Which of 12 crystals with the zinc-blende structure has a lattice parameter a of 5.95 Å within 0.04 Å? Candidates calculated in turn with PET-MAD-S 1.6+D3(BJ) using UPET. Candidates with their known mean atomic mass:

| candidate | mean atomic mass (u) |
|---|---|
| GaP | 50.35 |
| GaAs | 72.32 |
| ZnS | 48.72 |
| CdS | 72.23 |
| CdTe | 120.00 |
| SnC | 65.36 |
| BeSe | 43.99 |
| ZnTe | 96.49 |
| AlP | 28.98 |
| AlAs | 50.95 |
| CdSe | 95.69 |
| BeS | 20.54 |

The choice of candidates relies on earlier results for crystals with the zinc-blende structure, in which a higher mean atomic mass has mostly come with a larger lattice parameter a.

Run 1, CdTe: lattice parameter a 6.51 Å.

Above target. The next candidate, CdSe, has a lower mean atomic mass of 95.69 u and returns 6.10 Å.

Above target, so lower mean atomic mass next: GaAs, mean atomic mass 72.32 u, gives 5.64 Å.

End of search, no crystal found. Bounds on mean atomic mass implied by the results and the guiding rule: 72.32 u to 95.69 u. No untried candidate lies inside these bounds. Closest: CdSe (6.10 Å).